## Screening crystals of space group Pmm2 by their minimum direct gap

Our task is to find a crystal. It should have a minimum direct gap of 2.36 eV, within 0.20 eV. The candidates are 13 crystals of space group Pmm2, and we calculate them one by one with G0W0@PBEsol in VASP. The structures used here were not relaxed with the same method. They were relaxed beforehand with PBEsol. Before starting, look at the mean atomic mass. The table gives it for all candidates.

| candidate | mean atomic mass (u) |
|---|---|
| ZrSnPb2O6 | 72.03 |
| Ti2AlTlS6 | 51.95 |
| TiSnPb2O6 | 67.70 |
| ZrHfTi2O8 | 41.12 |
| AlInSbAs | 84.62 |
| BaHf2PbO6 | 79.75 |
| SrCaPI | 71.39 |
| Sr2ZrSnO6 | 48.12 |
| MgZnO2 | 30.42 |
| Ca2ZrSnO6 | 38.61 |
| AlInSbP | 73.63 |
| GaInAsP | 72.61 |
| MgZnTeSe | 74.06 |

Earlier results for crystals of space group Pmm2 show a trend. Those with a higher mean atomic mass mostly have a smaller minimum direct gap. We use this to guide our choice.

We start with ZrHfTi2O8. The calculation gives 4.01 eV. The value lies above the target. The next candidate should have a higher mean atomic mass. TiSnPb2O6 has 67.70 u, and it gives 3.71 eV. The result is above what we want. We turn to AlInSbAs, which has a higher mean atomic mass of 84.62 u. Its calculation gives 0.71 eV. A straight line through the last two results puts the target at a mean atomic mass of about 75.31 u. Of the remaining candidates, MgZnTeSe comes nearest (74.06 u), and it gives 2.25 eV. That is a match. The crystal meets the target of 2.36 eV, and the search ends after four runs.